At which pressure does the band gap of Sr3SbN (Pm-3m) come to 0.78 eV, within 0.01 eV? We answer this with mBJ calculations in VASP. The crystal structures were relaxed beforehand with PBEsol. Calculations can be run at 0, 1, 2 and 3 GPa and at no other settings.

The first run, at 2 GPa, gives 0.70 eV. The value is too low. With one run the direction is unknown, so we try 3 GPa, which gives 0.66 eV. A straight line through the last two results meets the target at about 0.0 GPa, so we run at the nearest available setting, 0 GPa, and get 0.78 eV. The target, 0.78 eV, is met within tolerance. Search complete.